### A crystal with a chosen Debye temperature among crystals of two elements

For 13 crystals of two elements I look for a Debye temperature of 191.5 K, allowing 9.0 K. The Debye temperature is calculated in CP2K with PBE+D3(BJ), one candidate after another.

For each candidate, the table gives its volume per atom from earlier calculations.

```
candidate    structure  volume per atom (Å³)
CdTe       zinc blende                  35.2
Sn3N4           P6_3/m                  16.9
BaCl2         fluorite                  33.4
LiPb         CsCl type                  21.6
SrGa3       Cu3Au type                  22.3
ZnS           wurtzite                  19.6
AlAs         NiAs type                  17.9
GaN        zinc blende                  11.7
InAs       zinc blende                  28.8
Ba3Si2        P4_32_12                  32.8
InBi       zinc blende                  39.0
CdO          rock salt                  13.4
SnS2             Fd-3m                  23.5
```

In earlier results for crystals of two elements, crystals with a larger volume per atom mostly had a lower Debye temperature. I rely on this when picking the next candidate. A first calculation, for Sn3N4, gives a Debye temperature of 291.8 K. The value exceeds the target. Next comes SnS2, with a larger volume per atom of 23.5 Å³, and it gives 293.1 K. The result for SnS2 moved away from the target, against the rule of thumb, so volume per atom is not all that counts. I continue the search. Since the result lies above the target, I choose a candidate with a larger volume per atom. It is InAs (28.8 Å³), and the result is 230.6 K. The linear estimate through the last two points is a volume per atom of 32.1 Å³. The nearest candidate still open is Ba3Si2, with 32.8 Å³. The result is 198.8 K. The search is complete after four runs, since this is the crystal sought.